Sought: a crystal among 13 crystals of space group P4mm whose density is 5.4 g/cm³, within 0.3 g/cm³. The density is obtained with PBE in the unnamed code, for one candidate at a time. Known values of the mean atomic mass for the candidates are given in the following table.

| candidate | mean atomic mass (u) |
|---|---|
| Sc2GeSe | 60.4 |
| TaAu3PtIr2 | 193.1 |
| B2P3 | 22.9 |
| Na3ScTe | 48.3 |
| Cd2BiO2 | 93.2 |
| LiCoCl3 | 34.4 |
| Ga2PdTe2 | 100.2 |
| CuAuS3 | 71.3 |
| Mg3Te2O | 57.4 |
| MgPtS3 | 63.1 |
| CdSe3S | 76.3 |
| Ta2SiO3 | 73.0 |
| HfWS3 | 91.7 |

In the earlier results for crystals of space group P4mm, the density was mostly higher for crystals whose mean atomic mass is higher. This trend guided the order in which candidates were examined.

The first candidate is Ta2SiO3, and its density comes out as 9.8 g/cm³. Since the value is too high, a candidate with a lower mean atomic mass is chosen. LiCoCl3 (34.4 u) gives 2.4 g/cm³. A straight line through the last two results puts the target at a mean atomic mass of about 50.0 u. Of the remaining candidates, Na3ScTe comes closest with 48.3 u, and it gives 2.5 g/cm³. With the result too low, CuAuS3 is taken next, as its mean atomic mass of 71.3 u is higher. It gives 5.5 g/cm³. The target 5.4 g/cm³ is thereby met, so this crystal was taken as the one looked for.